Our question: at what pressure does the density of LiH (rock salt) reach 0.90 g/cm³, within 0.02 g/cm³? We answer it with PBE calculations in CP2K 2026.2. The available settings are 0, 5, 10 and 20 GPa. No values in between can be computed here.

We begin with a run at 0 GPa. It returns 0.80 g/cm³. So far the value is too low. Since pressure raises the density, the search moves to 10 GPa. That run gives 0.98 g/cm³. Draw a straight line through the last two runs. It reaches the target at about 5.6 GPa. The nearest available setting is 5 GPa. It gives 0.90 g/cm³. That is within the tolerance, so the search ends.

All runs are collected in the following table. They appear in the order in which they were done.

```
pressure (GPa),density (g/cm³)
0,0.80
10,0.98
5,0.90
```